Our aim was to find a candidate among 10 crystals of three elements with a minimum direct gap within 0.1 eV of 0.6 eV. The calculations were done one crystal at a time in SIESTA with BLYP+D3. From earlier calculations we already know the formation energy for every candidate. These values are shown here:

| candidate | structure | formation energy (eV/atom) |
|---|---|---|
| Zn5TeC2 | P-62m | 0.262 |
| CdHgCl4 | C2/m | -1.266 |
| ZnCd2Te3 | Cm | -0.418 |
| GaInP2 | P3m1 | -0.379 |
| MgGeAs2 | Pna2_1 | -0.451 |
| MgCdCl4 | C2/m | -1.928 |
| ZnCdCl4 | C2/m | -1.471 |
| Ca2I3Br | P3m1 | -2.289 |
| MgCd5S6 | P3m1 | -1.047 |
| Ba4ClF7 | Pm | -4.052 |

Previous results for crystals of three elements suggest that the formation energy and the minimum direct gap tend to move in opposite directions: a higher formation energy mostly means a smaller minimum direct gap. We let this guide our choice.

The first candidate is MgCd5S6, and its minimum direct gap comes out as 1.5 eV. This is higher than we want, so we went to MgGeAs2, whose formation energy of -0.451 eV/atom is higher. We get 0.6 eV. This crystal fits the target of 0.6 eV, and the search ends after two runs.